The aim here is to find the biaxial strain in the (001) plane at which MgZnSe2 (P-4m2) attains a mean nearest-neighbour distance of 2.498 Å, to within 0.001 Å. The mean nearest-neighbour distance is computed with PBEsol in VASP. Calculations are available only at the following settings: 0, +0.75, +1.5 and +2.25 %.

A first calculation at 0 % gives a value of 2.483 Å. The current value is too low, and the physics offers a clear guide here: stretching a crystal usually moves its atoms apart. Following this, the search turns to +0.75 %, where the value is 2.488 Å. From a linear estimate based on the last two runs, the target should lie near +2.25 %. A run at the nearest available setting, +2.25 %, gives 2.498 Å. With the result now inside the tolerance, the search ends. It required three runs in all.